## Biaxial strain in the (111) plane as a handle on the density of SnO2 (Pa-3)

In this exercise, the biaxial strain in the (111) plane is varied until the density of SnO2 (Pa-3) lies within 0.020 g/cm³ of 7.047 g/cm³. The density is calculated with PBE in VASP 6.6.1. The settings that can be run are -2, -1, 0, +1 and +2 %, and nothing in between.

We start at +1 % and obtain 7.135 g/cm³. So far the result is too high, and it is known that stretching a crystal usually lowers its density. The search therefore continues with +2 % and obtains 7.049 g/cm³. With this, the result is within the tolerance and we stop after two runs.